The task is to find, among 8 crystals that contain hafnium, one with a band gap of 2.809 eV to within 0.100 eV. Candidates are calculated one by one with PBE in VASP 6.6.1. Structural relaxation had been carried out earlier with PBEsol. Each candidate's mean atomic mass, known beforehand, is given in the table below.

```
candidate   structure  mean atomic mass (u)
ZrHfO4          P-4m2                  55.6
HfTi2NiSi4         Pm                  55.7
Sr2ZrHfO6        Pmm2                  54.1
Sr2HfPbO6        Pmm2                  65.7
Hf2SiGeO8         P-1                  48.8
ZrHf2GeO8        Pmm2                  54.1
Hf2TiV2N5        Immm                  57.7
ZrHfSn2O6         R3m                  60.3
```

Earlier results for crystals that contain hafnium show that those with a higher mean atomic mass mostly have a smaller band gap. This guides the choice of candidate.

For ZrHfO4, the first candidate, the band gap comes out at 4.300 eV.

With the result above the target, ZrHfSn2O6 follows, having a mean atomic mass of 60.3 u, which is higher. Its result is 2.753 eV.

This crystal meets the target within the tolerance and is the one sought, found after two runs.